Among 13 crystals that contain yttrium, one with a maximum zone-centre phonon frequency without LO shift within 20 cm⁻¹ of 149 cm⁻¹ is sought. Calculations with PET-OMat-S in UPET 0.3.1 are run for one candidate at a time.

The table below lists the volume per atom of each candidate, taken from earlier calculations.

\begin{tabular}{lrr}
\hline
candidate & structure & volume per atom (Å³) \\
\hline
YFe2ReSi2 & Cmmm & 14.9 \\
Y3ScHg4 & Im-3m & 24.9 \\
YAlN2 & P-3m1 & 11.6 \\
Y4Sc2InBN8 & Pm & 14.1 \\
Y3VO6 & P-62m & 17.3 \\
YCoS3 & cubic perovskite & 17.9 \\
Y6ScInN8 & R-3m & 14.1 \\
YScSb4 & Amm2 & 26.0 \\
Y3Sc2GaN6 & P2/m & 13.1 \\
YMn2Al3 & P6/mmm & 17.3 \\
Y2MgS4 & P-6m2 & 28.3 \\
Y2Se3 & Immm & 29.6 \\
Y3Al3In2N8 & Pm & 14.4 \\
\hline
\end{tabular}

Guided by earlier results for crystals that contain yttrium, the search assumes that a larger volume per atom mostly means a lower maximum zone-centre phonon frequency without LO shift. For Y3Sc2GaN6, the first candidate, the result is 617 cm⁻¹. With the result too high, YCoS3 follows, having a larger volume per atom of 17.9 Å³. It gives 289 cm⁻¹. That is too high, so a crystal with a larger volume per atom comes next: Y3ScHg4, with 24.9 Å³. It gives 154 cm⁻¹. This is the crystal that was looked for, so the search ends here.